## Finding the biaxial strain in the (001) plane that gives Mg4ZnO5 (I4/mmm) the volume per atom we want

At which biaxial strain in the (001) plane does Mg4ZnO5 (I4/mmm) reach a volume per atom of 9.323 Å³, within 0.020 Å³? I worked this out with PET-OMat-S+D3(BJ) calculations in UPET 0.3.1. Runs are possible at -1.2, 0, +1.2 and +2.4 % and at no setting in between.

I started at 0 %, which gave 9.474 Å³. With the current value too high, and given that stretching a crystal usually gives it more volume, the sensible next step was -1.2 %. It produced 9.329 Å³. That meets the target: at -1.2 %, the value is 9.329 Å³. It took two runs.